Among 12 crystals that contain nitrogen, the aim was to find one whose band gap is 1.042 eV, give or take 0.100 eV. Each candidate was calculated in turn with TPSS, using VASP. I should mention that the crystal structures were relaxed beforehand with PBEsol, not with the method used here.

The mean atomic mass of every candidate is already known and is listed below.

| candidate | structure | mean atomic mass (u) |
|---|---|---|
| NbMoN2 | P-6m2 | 54.22 |
| AlN | wurtzite | 20.49 |
| TiMo4N5 | R-3m | 50.17 |
| TaNb5N6 | Pmm2 | 60.79 |
| La4N3F3 | P2/m | 65.47 |
| YTlCdN2 | Pmm2 | 86.74 |
| Zr4AlN3 | P6_3/mmc | 54.24 |
| ScAl4InN6 | Cm | 29.31 |
| MgZrAl4N6 | Cm | 25.62 |
| AlB3P2N2 | P3m1 | 18.67 |
| Sc3InN4 | R-3m | 38.21 |
| Hf2VN3 | P2_1/m | 74.99 |

I chose candidates with one trend in mind: in earlier results for crystals that contain nitrogen, those with a higher mean atomic mass tend to have a smaller band gap.

First up was YTlCdN2, at 0.000 eV.

Too low, so I moved to a crystal with a lower mean atomic mass, namely La4N3F3 (65.47 u), which gave 1.433 eV.

A linear estimate from the last two points suggests a mean atomic mass of roughly 71.27 u. The closest remaining candidate is Hf2VN3 at 74.99 u, which gave 0.000 eV.

No luck, I'm sorry to say. The search is done, and whilst the results and the guiding rule suggest a mean atomic mass somewhere from 65.47 u to 74.99 u, there isn't an untried candidate within those bounds. Of everything tested, La4N3F3 came nearest, at 1.433 eV.